Aim: the biaxial strain in the (0001) plane that brings the density of Al3GaInN5 (R3m) to 4.693 g/cm³, within 0.010 g/cm³. Method: PBE in VASP 6.6.1. My calculations are restricted to the settings -2, -1, 0, +1 and +2 %, so I cannot evaluate any value in between.

My first calculation is at -2 %, with a result of 4.842 g/cm³.

The result so far is too high. Since stretching a crystal usually lowers its density, I move to -1 %, which gives 4.765 g/cm³.

Drawing a straight line through the last two runs puts the target at roughly -0.1 %. I take 0 %, the nearest available, and get 4.689 g/cm³.

The run at 0 %, with 4.689 g/cm³, meets the target of 4.693 g/cm³. The search is finished after three runs.